The task: find the pressure at which Cd2TeSe (P-6m2) has a change in volume per atom of -2.522 %, give or take 0.300 %. Calculations with PBE, run in VASP, will answer it. For this question, the allowed settings are 1.5, 3, 4.5 and 6 GPa. A run at any other setting is not possible.

The first calculation, at 3 GPa, gives -4.937 %. Since the result is too low and a single run cannot show the direction, we try 6 GPa next, which gives -8.791 %. Next, we draw a straight line through the last two points. It meets the target near 1.1 GPa, so we run at 1.5 GPa, the closest setting, and get -2.646 %. This result is close enough to the target of -2.522 %, and the search stops here after three runs.

Below, each run from the steps above appears once, in the same order as in the text.

| pressure (GPa) | change in volume (%) |
|---|---|
| 3 | -4.937 |
| 6 | -8.791 |
| 1.5 | -2.646 |